At which biaxial strain in the (0001) plane does the band gap of LaCuO2 (R-3m) reach 2.472 eV, within 0.010 eV? Calculations with PBE in VASP answer this. Calculations are available only at -1.5, -0.75, 0, +0.75 and +1.5 %.

At 0 %, the first run gives 2.537 eV. A second run is needed to find the direction, as the value is too high. At -1.5 % it gives 2.644 eV. The last two runs, joined by a straight line, point to about +0.91 %. At +0.75 %, the nearest available setting, the value is 2.468 eV. This meets the target of 2.472 eV within the tolerance after three runs.